For GaCuO2 (P6_3/mmc), the thickness of a film with (10-10) faces that brings the minimum direct gap to 1.31 eV within 0.01 eV was sought through calculations with LDA in Quantum ESPRESSO. Calculations can be performed only at the following settings: 5.1, 7.6, 10.2 and 12.7 Å.

The search was begun at 7.6 Å, where 1.42 eV was obtained.
As the value was too high and the direction of change was not yet known, a second run was made at 5.1 Å. It gave 1.54 eV.
The change moved away from the target. A run at 12.7 Å, on the opposite side, gave 1.32 eV.
This lies within the tolerance, and the search was ended after three runs.